Of 11 crystals that contain silicon, one is sought whose maximum zone-centre phonon frequency without LO shift is 827.03 cm⁻¹, within 20.00 cm⁻¹. Runs use PET-OMat-S in UPET, one candidate after another.

From earlier calculations, the candidates have the following values of mean nearest-neighbour distance.

\begin{tabular}{lrr}
\hline
candidate & structure & mean nearest-neighbour distance (Å) \\
\hline
CoNi7Si4 & P-3m1 & 2.331 \\
Ti3Nb3SiGe2 & P-62m & 2.613 \\
HfSiC2 & R3m & 1.982 \\
Ti2Si3C5 & P3m1 & 1.932 \\
Co3Ni5Si2Ge2 & P3m1 & 2.345 \\
Hf2SiGeS2 & P-4m2 & 2.630 \\
MgSi2GeAs4 & I-4 & 2.460 \\
TiSi4C5 & I-4m2 & 1.912 \\
IrRuSiGe & Pmn2\_1 & 2.476 \\
CoPdSi2 & Pmc2\_1 & 2.327 \\
HfNbSi4 & Amm2 & 2.551 \\
\hline
\end{tabular}

Among crystals that contain silicon, a larger mean nearest-neighbour distance has mostly gone with a lower maximum zone-centre phonon frequency without LO shift in earlier results. The search uses this as a guide, within crystals that contain silicon.

The search starts with IrRuSiGe, whose maximum zone-centre phonon frequency without LO shift comes out at 383.83 cm⁻¹.

Since the value is too low, TiSi4C5 is chosen for its smaller mean nearest-neighbour distance of 1.912 Å. Its result is 865.26 cm⁻¹.

A straight line through the last two results puts the target at a mean nearest-neighbour distance of about 1.957 Å. Of those left, HfSiC2 comes nearest (1.982 Å) and gives 762.56 cm⁻¹.

Linear estimate from the last two results: a mean nearest-neighbour distance of about 1.938 Å. The closest remaining candidate is Ti2Si3C5, at 1.932 Å. It gives 819.71 cm⁻¹.

Having found the crystal that meets the target, the search stops after four runs.